Which of 12 crystals that contain ruthenium has a density of 11.7 g/cm³, within 0.3 g/cm³? The density is calculated with PBE in VASP, one candidate at a time. Each candidate is listed below with its known mean atomic mass.

```
candidate   structure  mean atomic mass (u)
Ca2NbRuO6      P4/mmm                  37.0
RuSbAs         Pmn2_1                  99.3
IrRu2          I4/mcm                 131.5
VRuSi           P-62m                  60.0
LaYRu4P4         C2/m                  75.6
TaCo3Ru3Mo         Pm                  94.6
CoNiRu           I4mm                  72.9
Ca2NbRuO6        I4/m                  37.0
FeRu2Si       Heusler                  71.5
Ba2TiRuO6        C2/m                  52.0
RuSi            P2_13                  64.6
Ti3Ru2         I4/mmm                  69.1
```

The choice follows a trend seen in earlier results for crystals that contain ruthenium. Those with a higher mean atomic mass mostly have a higher density. We start with VRuSi. The calculated density is 7.3 g/cm³. This is too low. So a crystal with a higher mean atomic mass is next: TaCo3Ru3Mo, with a mean atomic mass of 94.6 u. It gives 11.9 g/cm³. This meets the target of 11.7 g/cm³, so the search ends here.